I want the biaxial strain in the (0001) plane that brings the phonon-limited electron mobility at 300 K normal to the strained plane of GaInN2 (P3m1) to 1902.80 cm²/(V s), within 6.00 cm²/(V s), and I find it through PBEsol calculations in Quantum ESPRESSO. Mobilities combine HSE06 bands (VASP) with GGA electron–phonon couplings (Quantum ESPRESSO). The available settings are -1.2, 0, +1.2 and +2.4 %. I cannot run the calculation at any other value.

Starting at 0 %, I get 1884.26 cm²/(V s). The value is below the target. With a single run I cannot tell which direction raises it, so I try -1.2 % next and get 1905.65 cm²/(V s). This result is close enough to the target of 1902.80 cm²/(V s), and I end the search after two runs. Between the runs, the value would pass exactly 1902.80 cm²/(V s) near -1.04 %.